The aim here is to find the biaxial strain in the plane normal to [001] at which ZnSnP2 (chalcopyrite) attains a shortest interatomic distance of 2.367 Å, to within 0.002 Å. The answer comes from calculations with r2SCAN, run in the unnamed code. Calculations are available only at the following settings: -1.29, -0.23, 0, +2.22 and +2.28 %.

The first run, at 0 %, gives 2.380 Å. It is well established that stretching a crystal usually moves its atoms apart. As the current result was too high, the setting -1.29 % was the sensible next choice, and it returned 2.367 Å. That is close enough to the target of 2.367 Å, so the search stops after two runs.